# Selection of a crystal with a given minimum direct gap from crystals of three elements

It is to be determined which of 11 crystals of three elements reaches a minimum direct gap of 0.46 eV, with a tolerance of 0.10 eV. The calculations are run one candidate at a time in the unnamed plane-wave code, with r2SCAN+rVV10.

The mean nearest-neighbour distance of each candidate, known from earlier calculations, is listed in the table below.

| candidate | structure | mean nearest-neighbour distance (Å) |
|---|---|---|
| GeBi2Te4 | R-3m | 3.027 |
| WTeS | R3m | 2.524 |
| MoSeS | P3m1 | 2.457 |
| SnSeO4 | Pnma | 1.744 |
| ZnPbS2 | P3m1 | 2.448 |
| YPtSb | half-Heusler | 2.841 |
| HgPbS2 | I4/mcm | 2.738 |
| ZnWO4 | C2/c | 1.841 |
| OsAsS | P2_1/c | 2.343 |
| In2ICl | Amm2 | 2.962 |
| In2SeS | P-3m1 | 2.583 |

For crystals of three elements, earlier results indicate that the minimum direct gap is mostly smaller when the mean nearest-neighbour distance is larger. This trend was applied when selecting candidates. A first calculation for ZnPbS2 yields 1.70 eV. Too high a value is found, so the search moves to a larger mean nearest-neighbour distance. For YPtSb, with 2.841 Å, 0.55 eV is obtained. The target of 0.46 eV is met within the tolerance, so this crystal is the one that was looked for.